The question here is which biaxial strain in the (001) plane gives SiO2 (I-42d) a volume per atom of 15.769 Å³, to within 0.020 Å³. Calculations with PBE, run in VASP 6.6.1, are used to answer it. The possible settings for a run are limited to 0, +0.5, +1 and +1.5 %, so the answer has to be found among these values.

At 0 %, the starting point, the calculation gives 15.639 Å³.

The value so far is too low. Since stretching a crystal usually gives it more volume, the next run moves to +0.5 %, which gives 15.764 Å³. The deviation from the target is now within the tolerance. The search therefore ends after two runs.